Goal: a minimum direct gap of 3.060 eV ± 0.020 eV for Al2GaInO6 (R3), by varying the biaxial strain in the (0001) plane. Calculations: LDA, CP2K 2026.2. Structures: relaxed with PBE before these calculations. Runs are possible only at -1.6, -0.8, 0, +0.8 and +1.6 %.

First, at 0 %, the result is 2.954 eV.

Too low, so a probe at -1.6 % follows and gives 3.178 eV.

A straight line through the last two runs reaches the target near -0.76 %. The nearest available setting, -0.8 %, gives 3.071 eV.

This is within the tolerance of the target, so the search ends.